Task: among 13 crystals of space group Cc, find one with a transverse speed of sound of 2.562 km/s (tolerance 0.080 km/s). Method: PET-OMAD-S, in UPET, one candidate per run.

For each candidate, the volume per atom is already available from earlier calculations:

| candidate | volume per atom (Å³) |
|---|---|
| ZnSnAsP | 23.593 |
| Mg2VInO6 | 11.893 |
| Sr2Hf2Pb2Bi | 29.173 |
| BaSbCl | 35.932 |
| GaInS3 | 23.792 |
| SiSe2 | 26.790 |
| Sr2Hf2Pb2As | 27.520 |
| GaIn2AsP2 | 24.357 |
| Ga2BP3 | 16.709 |
| Cu2HgPbSeS3 | 22.318 |
| CdAg2SnTe3S | 30.329 |
| TiAl2WSn2 | 19.538 |
| Al2S3 | 21.219 |

Among crystals of space group Cc, a larger volume per atom has mostly gone with a lower transverse speed of sound in earlier results. The choice of candidate follows this trend.

1. First, Ga2BP3. Result: 3.982 km/s.
2. Too high. Next candidate, larger in volume per atom: Sr2Hf2Pb2As (27.520 Å³), with 1.601 km/s.
3. Linear estimate from the last two results: volume per atom about 23.157 Å³. Closest remaining candidate: ZnSnAsP, at 23.593 Å³. Result: 2.507 km/s.

ZnSnAsP meets the target with 2.507 km/s, after three runs.